## Search over biaxial strain in the (100) plane for a target density of Cd3HgTe3S (Pm)

The aim is to find the biaxial strain in the (100) plane at which Cd3HgTe3S (Pm) has a density of 6.183 g/cm³ to within 0.006 g/cm³. Each run is a PET-OMAD-S calculation in UPET. The accessible settings are limited to -0.5, 0, +0.5 and +1 %.

We start at 0 % and obtain 6.220 g/cm³. The search moves to +0.5 %, because the value is too high and stretching a crystal usually lowers its density. The result there is 6.180 g/cm³. That matches the target of 6.183 g/cm³ within the tolerance, and the search stops here. Between the runs, interpolation gives about +0.462 % for exactly 6.183 g/cm³.